This entry tracks the search for the pressure that brings the density of InAgSe2 (I-42d) to 5.638 g/cm³, within 0.030 g/cm³, using PBE+D4 calculations in CP2K 2026.2. Runs exist for 0, 1.5, 3 and 6 GPa and for no other settings.

A first calculation at 6 GPa comes out at 6.201 g/cm³. So far the result is too high. We know that pressure raises the density, so the search moves to 1.5 GPa. That run gives 5.808 g/cm³. From the last two runs, a linear estimate gives roughly −0.4 GPa. The next run is at 0 GPa, the nearest available, and gives 5.652 g/cm³. This is close enough to the target of 5.638 g/cm³, and the search ends after three runs.